We sought the biaxial strain in its plane at which the band gap of WS2 (single layer) reaches 1.95 eV within 0.04 eV, using PBEsol calculations in VASP 6.6.1. Calculations are available only at the following settings: 0, +1, +2 and +4 %.

At +2 %, the calculation gives 1.54 eV. This is too low, and since the direction of change is not yet known, a second run was made at +4 %. It gives 1.07 eV. A straight line through the last two runs reaches the target at about +0.3 %. The nearest available setting, 0 %, gives 1.94 eV. This lies within the tolerance of the target value, and the search therefore stops here.